Search over strain along [0001] under uniaxial stress for a target volume per atom in Si3GeO8 (P3)

The aim is to find the strain along [0001] under uniaxial stress at which the volume per atom of Si3GeO8 (P3) reaches 16.191 Å³, within 0.006 Å³. This is determined by calculations with PBEsol in Quantum ESPRESSO. Runs can be carried out at -1.6, -0.8, 0, +0.8 and +1.6 % and at no other settings.

The first run, at 0 %, gave 16.223 Å³.

As the result is too high and stretching a crystal usually gives it more volume, the search was moved accordingly. With -0.8 %, 16.194 Å³ was obtained. This lies within the tolerance, and the search was completed.